### Hunting for a particular change in volume per atom among indium-doped crystals

The task is to find, among 11 indium-doped crystals, one with a change in volume per atom of −1.5 %, give or take 0.2 %. Candidates are calculated one by one with PBE in VASP.

The table that follows sets out the distance to the site's neighbours for each candidate, taken from earlier calculations.

```json
[
  {"candidate": "Si3N4", "crystal structure": "I-43d", "defect": "In-doped, cell of 28 atoms", "mean distance to neighbours (Å)": 2.0836},
  {"candidate": "TiSi3C4", "crystal structure": "P3m1", "defect": "In-doped, cell of 32 atoms", "mean distance to neighbours (Å)": 2.1545},
  {"candidate": "SnPbSeS", "crystal structure": "R3m", "defect": "In-doped, cell of 28 atoms", "mean distance to neighbours (Å)": 3.0101},
  {"candidate": "MnCr2S4", "crystal structure": "spinel", "defect": "In-doped, cell of 28 atoms", "mean distance to neighbours (Å)": 2.4888},
  {"candidate": "CuAu3", "crystal structure": "P4/mmm", "defect": "In-doped, +1.5% biaxial strain in the (001) plane, cell of 32 atoms", "mean distance to neighbours (Å)": 2.8952},
  {"candidate": "Si4Ge3C", "crystal structure": "P-43m", "defect": "In-doped, cell of 32 atoms", "mean distance to neighbours (Å)": 2.2995},
  {"candidate": "SnPbTeS", "crystal structure": "R3m", "defect": "In-doped, cell of 28 atoms", "mean distance to neighbours (Å)": 3.0194},
  {"candidate": "SiGe", "crystal structure": "Pmma", "defect": "In-doped, cell of 32 atoms", "mean distance to neighbours (Å)": 2.5779},
  {"candidate": "AlCuSi2N4", "crystal structure": "I-4", "defect": "In-doped, cell of 32 atoms", "mean distance to neighbours (Å)": 2.1188},
  {"candidate": "CoNiSi4", "crystal structure": "R-3m", "defect": "In-doped, cell of 24 atoms", "mean distance to neighbours (Å)": 2.6400},
  {"candidate": "IrRu", "crystal structure": "R-3m", "defect": "In-doped, cell of 32 atoms", "mean distance to neighbours (Å)": 2.7906}
]
```

The choice is guided by what earlier results show for indium-doped crystals: those with a larger distance to the site's neighbours mostly have a smaller change in volume per atom.

First up is In-doped MnCr2S4: its change in volume per atom comes out at 1.9 %. That is too high, so the next candidate should have a larger distance to the site's neighbours: In-doped SnPbTeS, with 3.0194 Å. It gives −2.5 %. From the last two results, the linear estimate is a distance to the site's neighbours of about 2.8988 Å. In-doped CuAu3 comes nearest among those not yet tried, with 2.8952 Å, and gives 0.7 %. Joining the last two results with a straight line gives a distance to the site's neighbours of about 2.9806 Å for the target, and among the remaining crystals In-doped SnPbSeS (3.0101 Å) lies nearest. Its result is −1.5 %. The search ends with In-doped SnPbSeS, which gives −1.5 % and so meets the target, after four runs.